This section describes a search among 12 crystals of two elements for an elastic constant C11 of 154.06 GPa, with a tolerance of 20.00 GPa. Calculations are performed with PET-MAD-S 1.6 in UPET 0.3.1, one candidate at a time. The volume per atom of each candidate, known from earlier calculations, is listed below.

| candidate | volume per atom (Å³) |
|---|---|
| Si7Sn (P-43m) | 21.80 |
| ZrO2 (I4_1/amd) | 14.37 |
| V4P (Pm-3m) | 15.70 |
| YTe (rock salt) | 29.13 |
| WN (WC type) | 10.13 |
| Be2C (antifluorite) | 6.75 |
| GaP (wurtzite) | 20.24 |
| Ta3Pd2 (I4/mmm) | 16.73 |
| TaN (NiAs type) | 10.62 |
| CaCl2 (fluorite) | 25.07 |
| YSi2 (P6/mmm) | 19.18 |
| AgSe (zinc blende) | 25.67 |

Candidates are selected using a trend found in earlier results for crystals of two elements: those with a larger volume per atom mostly have a lower elastic constant C11.

For V4P, the first candidate, the calculated elastic constant C11 is 288.90 GPa. A larger volume per atom is sought in the next candidate because the last result lies above the target. This leads to GaP, with 20.24 Å³, which gives 152.89 GPa. The search ends here, since this crystal reaches the target of 154.06 GPa within the tolerance after two runs.